# Finding the biaxial strain in the (001) plane that gives TiSiO4 (Cmmm) a wanted density

At which biaxial strain in the (001) plane does the density of TiSiO4 (Cmmm) reach 4.19 g/cm³, within 0.01 g/cm³? We answer this with PBE calculations in CP2K 2026.2. Only the settings -2, -1, 0, +1 and +2 % are available for runs.

A first run at 0 % gives 4.14 g/cm³. Because stretching a crystal usually lowers its density, a value that is too low points to -2 %. That run gives 4.25 g/cm³.

Draw a straight line through the last two results: it hits the target near -0.9 %. The nearest setting we can use is -1 %, and it gives 4.19 g/cm³. That is close enough to the target of 4.19 g/cm³, and we are done after three runs.

The runs described above appear below in the same order as they were made.

| strain (%) | density (g/cm³) |
|---|---|
| 0 | 4.14 |
| -2 | 4.25 |
| -1 | 4.19 |